Let's search 11 crystals of space group R3m for one whose effective hole mass comes to 0.447 mₑ, within 0.030 mₑ, calculating one candidate at a time with r2SCAN in VASP. Just so it's clear where the structures come from, they had been relaxed with PBEsol beforehand, not with the method used for these values. The table below lists the minimum direct gap of each candidate, known from earlier calculations.

```
candidate    minimum direct gap (eV)
AlIn6As3P4                       0.7
AlInP2                           2.2
ScInN2                           1.7
AlGaSbAs                         0.9
YSc3In3N7                        2.0
Cd2Pb3SeS4                       1.0
Al3In4As4P3                      1.0
Ga3AlAs4                         1.2
MgSc2O4                          3.8
Y2ScInN4                         1.9
Al5Sb3AsP                        0.7
```

Earlier results for crystals of space group R3m show that those with a larger minimum direct gap mostly have a larger effective hole mass, so we use that to choose.

Our first calculation is for MgSc2O4, which comes to 1.044 mₑ.

The value is too high. A crystal with a smaller minimum direct gap is taken next, YSc3In3N7 (2.0 eV), and gives 0.440 mₑ.

That matches 0.447 mₑ, so the search ends here after two runs.